# Finding the strain along [001] under uniaxial stress at which ScSb (rock salt) reaches a target density

The task is to tune the strain along [001] under uniaxial stress for ScSb (rock salt) until its density is 5.839 g/cm³, give or take 0.009 g/cm³. Each run is an LDA calculation in VASP. Runs are possible only at -2, -1, 0, +1 and +2 %.

We start at -2 %. The result is 5.907 g/cm³. We try -1 % next, because the value is too high and stretching a crystal usually lowers its density. The run gives 5.861 g/cm³. That moved toward the target but did not reach it. We continue to 0 %, which gives 5.816 g/cm³. The search ends without a match. The target of 5.839 g/cm³ falls between the results for -1 % and 0 %. These are neighbouring settings, but both miss the tolerance. We report -1 %, which gives 5.861 g/cm³. Linear interpolation puts the target near -0.5 %.